## Target strain normal to the plane of AlIn2N3 (P3m1): scan in biaxial strain in the (0001) plane

At which biaxial strain in the (0001) plane does AlIn2N3 (P3m1) reach a strain normal to the plane of -0.6 %, within 0.1 %? This is determined by calculations with PBEsol+D3 in SIESTA. Calculations are available only at -2, -1, +1 and +2 %.

Starting value: -1.3 % at +2 %.

+1 % is chosen next. The value so far is too low, and a crystal that is stretched in a plane usually gets thinner across it. The run with +1 % gives -0.6 %. The result matches -0.6 % within the tolerance. The search ends after two runs.